## Sc2AsTe (R-3m): setting the Fermi velocity through the choice of strain along [11-20] under uniaxial stress

To find the strain along [11-20] under uniaxial stress at which Sc2AsTe (R-3m) has a Fermi velocity of 4.54 ×10⁵ m/s (within 0.01 ×10⁵ m/s), I ran a series of PBEsol calculations in SIESTA 5.4.2. The geometries used here come from an earlier relaxation with r2SCAN. No settings other than 0, +1, +2 and +3 % can be used for the runs.

At +3 %, the calculation gives 4.35 ×10⁵ m/s.

Since the starting point was an extreme setting and the result was too low, the search can only move in one direction. The next candidate is +1 %, and it yields 4.49 ×10⁵ m/s.

A straight line through the last two runs reaches the target at about +0.3 %. The nearest available setting is 0 %, which gave 4.54 ×10⁵ m/s.

With the result inside the tolerance, the search stops at this point.

Below is a summary of every run mentioned above, listed in the order in which it was made.

| strain (%) | mean Fermi velocity (×10⁵ m/s) |
|---|---|
| 3 | 4.35 |
| 1 | 4.49 |
| 0 | 4.54 |